Using PBE in CP2K 2026.2, the lattice parameter a of Ta4NbC5 (I4/mmm) is calculated at several values of the pressure until it comes to 3.134 Å, within 0.001 Å. Only the following settings can be run: 0, 2, 4 and 8 GPa.

Starting at 0 GPa, the value comes out as 3.159 Å. So far the result is too high. From physics we know that pressure usually shortens the lattice parameters. Following that, the next run is at 2 GPa, which gives 3.153 Å.

The linear estimate from the last two runs is about 8.3 GPa. The nearest setting that can be used is 8 GPa. It gives 3.134 Å. The result falls within the tolerance. No further runs are needed.